Setting the ionisation energy of TlBr (single layer) with the biaxial strain in its plane: a worked example

Our task concerns TlBr (single layer). We look for the biaxial strain in its plane at which its ionisation energy is 6.208 eV, within 0.010 eV. The calculations use HSE06@PBE and run in GPAW 26.7.0. The structures used here were not relaxed with the same method. They were relaxed beforehand with PBE. Keep in mind that only a few settings are available. They are 0, +0.8, +1.6 and +3.2 %.

The first run is at 0 %. It gives 6.064 eV. A result that is too low at the outermost setting leaves only one direction open. The subsequent run therefore used +1.6 %, for which the value was 6.211 eV. This result is within the tolerance. No more runs are needed.